## Adjusting pressure to obtain a given mean nearest-neighbour distance for HfSi3O8 (Fmm2)

Using CP2K with PBE, I determine at which pressure the mean nearest-neighbour distance of HfSi3O8 (Fmm2) is 1.640 Å, to within 0.001 Å. My calculations are restricted to the settings 0, 1.5, 3 and 6 GPa, so I cannot evaluate any value in between.

Run 1 is at 0 GPa. It gives 1.646 Å.

So far the value is too high. It is known that pressure usually brings the atoms closer together. I therefore choose 3 GPa as the next setting and obtain 1.633 Å.

I estimate the target at about 1.4 GPa with a straight line through the previous two runs. Running at 1.5 GPa, the nearest setting, I obtain 1.640 Å.

The result lies within the tolerance. I end the search after three runs.